The aim is to find the biaxial strain in the (001) plane at which ZrSiS (P4/nmm) has a mean nearest-neighbour distance of 2.542 Å, within 0.005 Å. Each run is a PBEsol calculation in GPAW 26.7.0. Runs can only be done at -2.4, -1.2, 0, +1.2 and +2.4 %.

Starting at 0 %, the calculation gives 2.588 Å.

So far the result is too high. It is known that stretching a crystal usually moves its atoms apart. This points to -1.2 % as the next setting, which gives 2.564 Å.

A straight line through the last two points crosses the target at about -2.3 %. Of the available settings, -2.4 % is nearest. It gives 2.544 Å.

That meets the target within the tolerance, so the search finishes with three runs.